Task: find the strain along [1-100] under uniaxial stress at which TiAs (P6_3/mmc) has a volume per atom of 17.448 Å³ (tolerance 0.006 Å³). Method: PBE, in Quantum ESPRESSO. Restriction: the setting is limited to -1.5, -1, -0.5 and 0 %.

First result, at 0 %, is 17.485 Å³. The value is too high. Given that stretching a crystal usually gives it more volume, the appropriate next setting is -0.5 %. The run with -0.5 % gives 17.448 Å³. The result lies within the tolerance around the target 17.448 Å³. The search stops after two runs.